This entry records a search among 13 crystals that contain magnesium for a band gap of 0.683 eV, within 0.060 eV. I run PBE in GPAW for one candidate at a time.

Below is the formation energy of each candidate, taken from earlier calculations.

```
candidate        structure  formation energy (eV/atom)
MgHfO3                 R3c                      -3.134
CaMgPt6O8             Pm-3                      -0.918
MgTiCu2Te4             I-4                      -0.404
Mg3PbS4              Pm-3m                      -1.070
MgZn2O3               C222                      -1.813
MgPb                  R-3m                      -0.067
MgPb2Se3             P-3m1                      -0.750
Na4MgTe2Cl2         I4/mmm                      -1.190
Mg5ZnHg2Se4S4           P1                      -0.971
Mg2ZnCd3O6              Cm                      -1.591
MgSnN2               P-4m2                      -0.312
MgZn2O3             P6_3mc                      -1.821
MgCu2          cubic Laves                      -0.151
```

The choice is guided by earlier results for crystals that contain magnesium, where a higher formation energy has mostly come with a smaller band gap.

For MgPb, the first candidate, I get 0.000 eV. The result is too low. Next is MgTiCu2Te4, whose formation energy is lower at -0.404 eV/atom, and it gives 0.536 eV. Too low, so I move to a lower formation energy and pick MgPb2Se3 (-0.750 eV/atom). The result is 0.456 eV. MgPb2Se3 did not behave as the rule of thumb predicts and moved the value away from the target. I conclude that the formation energy is not everything and continue. To bring the value up I go to a lower formation energy: CaMgPt6O8 at -0.918 eV/atom gives 0.000 eV. The rule of thumb fails for CaMgPt6O8: the result moved away from the target. Clearly the formation energy is not all that matters. I keep searching. To bring the value up I go to a lower formation energy: Na4MgTe2Cl2 at -1.190 eV/atom gives 0.726 eV. I stopped here, since this crystal fits the target of 0.683 eV.